# Target density for Li2YSbTe4 (P2/m): search over share of Te replaced by Se

The share of Te replaced by Se is sought at which Li2YSbTe4 (P2/m) has a density of 5.239 g/cm³, to within 0.030 g/cm³. The density is calculated with PBEsol using the unnamed code. Runs can be performed at 0, 25, 50, 75 and 100 %, and at no other setting.

The first run, at 75 %, gives 5.162 g/cm³. Too low so far. The direction cannot be inferred from a single run, so the next run is at 25 %, with a result of 5.410 g/cm³.

The linear estimate from the last two runs is about 59 %. The run is made at 50 %, the nearest available setting, and gives 5.255 g/cm³. This lies within the tolerance of the target value, and the search ends here.